The task is to identify, among 11 crystals that contain sulfur, a crystal whose maximum atomic spin moment equals 0.891 μB within 0.200 μB. Calculations are performed with PBEsol in GPAW 26.7.0 for one candidate at a time. The table below gives, for each candidate, the density of states near the Fermi level obtained in earlier calculations.

\begin{tabular}{lr}
\hline
candidate & DOS within 0.2 eV of the Fermi level (states/eV per atom) \\
\hline
BaTi2Sb2S (P4/mmm) & 0.916 \\
NbV2MoS6 (R3) & 0.671 \\
La2VCoS6 (P4/mmm) & 0.660 \\
FeCu2GeS4 (I-42m) & 0.317 \\
TaVS2 (R-3m) & 1.087 \\
MnZnS2 (P-6m2) & 0.273 \\
Co3Si2SeS (R3m) & 0.637 \\
Mn2S3 (R-3c) & 0.559 \\
Mn2TeS (P3m1) & 0.704 \\
Sr2CdMoS6 (I4/m) & 0.600 \\
BaCrTeS (Pmm2) & 0.301 \\
\hline
\end{tabular}

Since earlier results for crystals that contain sulfur show a smaller maximum atomic spin moment mostly accompanying a higher density of states near the Fermi level, this relation serves as a guide in the search. We begin with Co3Si2SeS, and the calculation gives 0.104 μB. This is too low, so the next candidate should have a lower density of states near the Fermi level. We choose Mn2S3, whose density of states near the Fermi level is 0.559 states/eV per atom, and obtain 2.067 μB. By a straight line through the last two results, the target lies near a density of states near the Fermi level of 0.606 states/eV per atom. Sr2CdMoS6 comes closest among the rest (0.600 states/eV per atom) and gives 0.532 μB. In total, three runs were carried out, and the search ends without locating the wanted crystal. From the trend in the results and the guiding rule, its density of states near the Fermi level ought to lie between 0.559 states/eV per atom and 0.600 states/eV per atom, but the remaining candidates all fall outside this window. The nearest value found belongs to Sr2CdMoS6 and amounts to 0.532 μB.